This section seeks the strain along [100] under uniaxial stress at which HfTi5CN5 (Cm) attains a transverse strain of 0.08 %, to within 0.02 %, using PET-MAD-S 1.6 as implemented in UPET. Calculations are available only at -1, -0.5, +0.5 and +1 %, so the answer can be given only in terms of these settings.

At −1 %, the initial run produces 0.19 %.

It is established that a crystal that is stretched in one direction usually shrinks across it. As the value found up to this point is too high, the search continued at +0.5 %, where the calculation gave −0.09 %.

The last two runs, joined by a straight line, suggest that the target lies at about −0.41 %. The next run therefore uses −0.5 %, the nearest setting available, and gives 0.09 %.

This meets the target: at −0.5 % the value is 0.09 %, reached after three runs in total.